This page records a search for the pressure at which the entropy at 298 K of ZnO (rock salt) comes to 22.89 J/(K·mol of atoms), with a tolerance of 0.10 J/(K·mol of atoms). All runs use PBEsol in VASP 6.6.1. The runs are restricted to 0, 3, 6 and 12 GPa. No other settings can be used.

At 12 GPa, the first value obtained is 21.83 J/(K·mol of atoms).
The first setting tried sits at the edge of the range, and the result was too low. Only settings on one side are left to try. 3 GPa comes next and yields 23.46 J/(K·mol of atoms).
From a straight line through the last two runs, the target should lie near 6.1 GPa. A run at 6 GPa, the nearest setting on offer, gives 22.86 J/(K·mol of atoms).
The result lies within the tolerance, which ends the search after three runs.